Finding the biaxial strain in the (001) plane that gives Ta3NbO10 (Pm) the wanted strain normal to the plane

What we want is the biaxial strain in the (001) plane at which Ta3NbO10 (Pm) has a strain normal to the plane of −1.142 %, give or take 0.100 %. To find it, we run PET-MAD-S 1.6 calculations in UPET. Here the choice is fixed in advance: a run is possible at -1.6, -0.8, +0.8 and +1.6 % and at no other setting.

At +0.8 %, the first calculation comes out at −0.640 %.

With the value too high, and given that a crystal that is stretched in a plane usually gets thinner across it, the next setting to try is +1.6 %. It gives −1.135 %. Close enough to −1.142 %, and the search ends after two runs.